# Search over strain along [100] under uniaxial stress for a chosen transverse strain of NbW3SeS7 (Pm)

Goal: a transverse strain of 0.32 % for NbW3SeS7 (Pm), within 0.03 %, by adjusting the strain along [100] under uniaxial stress. All runs use PBE+D3(BJ) in VASP. The available settings are -2, -1, +1 and +2 %. I cannot run the calculation at any other value.

At -1 %, the first calculation yields 0.17 %. So far the result has been too low. A crystal that is stretched in one direction usually shrinks across it, which is why I chose -2 % for the next run. The result was 0.34 %. The value is within the tolerance, which completes the search in two runs. If I interpolate between the runs, exactly 0.32 % corresponds to roughly -1.88 %.